The question here is at which strain along [100] under uniaxial stress the volume per atom of RuO4 (C2/c) reaches 15.408 Å³, within 0.010 Å³, and we answer it with rev-vdW-DF2 calculations in VASP 6.6.1. Now, runs can be done at -1.5, -0.75, 0, +0.75 and +1.5 %, but not at any other setting.

Our opening run at −0.75 % yields 15.243 Å³. The value so far is too low, and since stretching a crystal usually gives it more volume, the next setting to try is 0 %, which gives 15.302 Å³. Following a straight line through the last two results lands us near +1.35 %. Running at the closest setting, +1.5 %, we get 15.443 Å³. Now we know the target sits between 0 % and +1.5 %, so we try +0.75 %, which lies between them, and get 15.371 Å³. The target of 15.408 Å³ lies between the results for the neighbouring settings +0.75 % and +1.5 %, and since there is nothing available between them and neither result is within the tolerance, no setting meets the target. The closest is +1.5 %, with 15.443 Å³. A straight line between the two would hit the target at about +1.14 %.